Finding the pressure that gives Cs2CaSnBr6 (P4/mmm) a chosen minimum direct gap

The question is at which pressure the minimum direct gap of Cs2CaSnBr6 (P4/mmm) reaches 1.19 eV. A tolerance of 0.02 eV is allowed. Calculations with PBE in Quantum ESPRESSO 7.5 answer it. Only the following settings can be computed: 0, 0.5, 1 and 2 GPa.

First run: at 0.5 GPa, the value is 1.26 eV.

The value is too high. With one run, the direction is unclear. We add a run at 0 GPa, with result 1.34 eV.

A straight line through the last two runs reaches the target at about 0.94 GPa. The nearest available setting is 1 GPa. It gives 1.18 eV.

This is within the tolerance. The search ends.